Among 8 crystals of space group Im-3m, we look for a density of states near the Fermi level of 1.18 states/eV per atom, within 0.02 states/eV per atom. Calculations with PBEsol in ABINIT handle one candidate at a time.

The volume per atom of every candidate is known from previous calculations. Here they are.

```
candidate  volume per atom (Å³)
TaW7                     15.886
V7Rh                     12.905
V3Mo5                    14.365
V7Pt                     13.076
Ta3W5                    16.278
Nb3W5                    16.282
Ta3Mo5                   16.071
MnGa4                    16.779
```

The choice of candidates draws on a trend seen in crystals of space group Im-3m. There, a larger volume per atom mostly goes with a lower density of states near the Fermi level.

Starting with MnGa4, we get 0.44 states/eV per atom. The result is too low. The next pick is V7Rh, with a smaller volume per atom of 12.905 Å³. It returns 1.19 states/eV per atom. That makes this crystal the answer. It took two runs to find it.